### Picking one of the films with (11-20) faces by its electron affinity

We have 11 films with (11-20) faces to choose from. We want one with an electron affinity of 4.77 eV, give or take 0.10 eV. Each candidate is calculated in turn with vdW-DF2 in SIESTA. The structures used here come from an earlier relaxation with PBE. We already know the band gap of each candidate from earlier calculations:

| candidate | crystal structure | film | band gap (eV) |
|---|---|---|---|
| ZnGeN2(11-20) | R3m | 6.4 Å | 0.698 |
| K2HCl(11-20) | R-3m | 6.4 Å | 3.040 |
| Na3ICl2(11-20) | P-3m1 | 8.5 Å | 3.208 |
| Ga2SbAs(11-20) | P3m1 | 6.3 Å | 0.497 |
| KCaCO3F(11-20) | P-6m2 | 7.7 Å | 3.761 |
| Ga2PN(11-20) | P3m1 | 3.6 Å | 2.174 |
| MnCdTe2(11-20) | R3m | 4.6 Å | 0.590 |
| MgSnN2(11-20) | P3m1 | 3.5 Å | 1.266 |
| Al5As3P2(11-20) | R3m | 8.0 Å | 1.537 |
| LiNbO3(11-20) | R3c | 5.2 Å | 3.276 |
| ZnGeSeC(11-20) | R3m | 5.3 Å | 0.304 |

We can lean on earlier results for films with (11-20) faces. In those, crystals with a larger band gap mostly had a smaller electron affinity. The choice follows this trend.

The first candidate is Na3ICl2(11-20). Its electron affinity comes out as 2.49 eV. That is too low. So next we pick a crystal with a smaller band gap: ZnGeN2(11-20), at 0.698 eV. It gives 5.23 eV. From the last two results, a straight line points to a band gap of roughly 1.119 eV. We take MgSnN2(11-20), with 1.266 eV, as the closest. It gives 4.40 eV. So far the results point to a window. The wanted crystal should have its band gap between 0.698 eV and 1.266 eV. That follows from the data and from the rule we searched by. But no untried candidate sits in that window, so the search closes empty. Closest so far: MgSnN2(11-20), with 4.40 eV.